Among 10 films with (110) faces, the aim was to find one with an ionisation energy of 6.025 eV, within 0.050 eV. Each candidate was calculated separately with LDA in Quantum ESPRESSO 7.5. Earlier calculations had given the band gap for each candidate, as shown in the following table.

| candidate | crystal structure | film | band gap (eV) |
|---|---|---|---|
| In2SbP(110) | – | 9 Å, P at the surface | 0.503 |
| Pb5SeS4(110) | I4/mmm | 5.9 Å | 1.229 |
| MgO(110) | – | 8 Å, Mg at the surface | 2.862 |
| MgV2O6(110) | C2/m | 9.6 Å | 2.499 |
| GaSb(110) | zinc blende | 4.3 Å | 0.866 |
| GaN(110) | zinc blende | 11.0 Å | 1.669 |
| InP(110) | zinc blende | 10.3 Å | 0.912 |
| Al2Ga3N5(110) | – | 8 Å, Al at the surface | 1.646 |
| PbSe(110) | rock salt | 17.4 Å | 0.556 |
| ZnTe(110) | zinc blende | 10.6 Å | 1.626 |

Earlier results showed a trend for films with (110) faces: those with a larger band gap mostly had a higher ionisation energy. This guided which candidate was tried.

1. The first candidate was ZnTe(110), with a calculated ionisation energy of 5.251 eV.
2. The value was too low. The next candidate therefore had a larger band gap: MgV2O6(110), with 2.499 eV, which gave 7.653 eV.
3. A straight line through the last two results put the target at a band gap of about 1.907 eV. Of the remaining candidates, GaN(110) came closest, with 1.669 eV, and it gave 6.044 eV.

This was the crystal that was being looked for, so the search ended.